For WMoTe2S2 (Cm), which biaxial strain in the (100) plane gives a volume per atom of 22.687 Å³, to within 0.030 Å³? Calculations with rev-vdW-DF2, run in Quantum ESPRESSO 7.5, will tell us. Calculations are possible at -0.75, 0, +0.75 and +1.5 %, but not at any setting in between.

A first run at 0 % yields 22.295 Å³. The current value is too low, and stretching a crystal usually gives it more volume. This points towards +1.5 %, where the result is 22.684 Å³. This result is close enough to the target, so no further runs are needed.